At what biaxial strain in the (001) plane does the maximum zone-centre phonon frequency without LO shift of GaSb (zinc blende) reach 214 cm⁻¹, within 1 cm⁻¹? Calculations with PET-OMAD-S in UPET answer the question. The calculations could be run only at -2.4, -1.6, -0.8 and 0 %.

We start at −2.4 %. The result is 224 cm⁻¹. The first result, from an end of the range, was too high. All remaining settings lie on one side of it. The next choice is −0.8 %. That run returns 218 cm⁻¹. The last two runs define a straight line. It hits the target at roughly +0.27 %. At 0 %, the nearest setting, the value is 214 cm⁻¹. This result is close enough to the target of 214 cm⁻¹. The search is over after three runs.